Tuning the minimum direct gap of PbI2 (Cmce) by adjusting the number of layers

This search looks for the number of layers that brings the minimum direct gap of PbI2 (Cmce) to 2.20 eV, with a tolerance of 0.02 eV, using LDA calculations run in GPAW. These calculations start from structures that had previously been relaxed with rev-vdW-DF2. Only the settings 1, 2, 3 and 4 layers were available for the runs.

The first run, at 2 layers, gives 2.38 eV.

The value is above the target. Since one run alone does not indicate the direction, we try 3 layers, which gives 2.26 eV.

That moved in the right direction, though not far enough. Continuing to 4 layers gives 2.20 eV.

This is within the tolerance, and the search ends with three runs in total.